The question is which of 9 crystals of space group P3m1 has a minimum direct gap of 0.958 eV, to within 0.090 eV. We answer it with LDA calculations in GPAW, one candidate at a time. The table below lists the volume per atom of each candidate from earlier calculations.

```
candidate,volume per atom (Å³)
SiC2,8.72
Al3AsP2,20.83
Al5BPN5,10.58
CaGaGeH,16.46
Zn3HgSeS3,20.56
AlBN2,8.05
MgCd2SeS2,24.21
Si3SnC4,11.45
CuSbPCl,19.75
```

Earlier results for crystals of space group P3m1 show that those with a larger volume per atom mostly have a smaller minimum direct gap, and this trend guides the choice among the candidates.

Starting with Al5BPN5, we find a minimum direct gap of 1.611 eV.

The value exceeds the target, and we choose CaGaGeH, whose volume per atom is larger at 16.46 Å³. It gives 0.871 eV.

We reach the target with CaGaGeH, at 0.871 eV, after two runs in total.